At what biaxial strain in the (001) plane does the mean nearest-neighbour distance of FeTeSe (Pmn2_1) reach 2.4546 Å, to within 0.0005 Å? We answer this with calculations using PBE in GPAW 26.7.0. Calculations can only be run at the following settings: -1, 0, +1 and +2 %.

The first calculation is made at 0 % and gives 2.4521 Å. The current value is too low, and stretching a crystal usually moves its atoms apart. This points towards +2 %, where the result is 2.4575 Å. A straight line through the last two runs reaches the target at about +0.9 %. The nearest available setting is +1 %, which gives 2.4549 Å. As this falls within the tolerance, we stop the search, having made three runs in total.